Among 10 crystals of three elements, a crystal with a band gap of 4.09 eV, within 0.10 eV, was sought. Candidates were calculated one after another using G0W0@PBE in VASP. These calculations started from structures that had already been relaxed with PBE+D3(BJ). Each candidate is listed below with its mean atomic mass, which was known before the search.

```
candidate	structure	mean atomic mass (u)
PtSn2S6	P-3m1	69
ScAlO3	R3m	24
LiAlS2	P-4m2	25
In2TeSe	R3m	109
AlBP2	P-6m2	25
HfTiI8	P2	124
SnPbP2	P3m1	97
Ga2TeSe	P-3m1	87
ZrHf2S6	R-3	71
ZrBrN	Pmmn	62
```

Earlier results for crystals of three elements showed that those with a higher mean atomic mass mostly had a smaller band gap. This guided the choice of candidates.

1. The first candidate was Ga2TeSe, with a band gap of 0.98 eV.
2. Being too low, the value called for a crystal with a lower mean atomic mass. LiAlS2, at 25 u, was chosen and gave 4.07 eV.

The target was met by LiAlS2, at 4.07 eV, after two runs in total.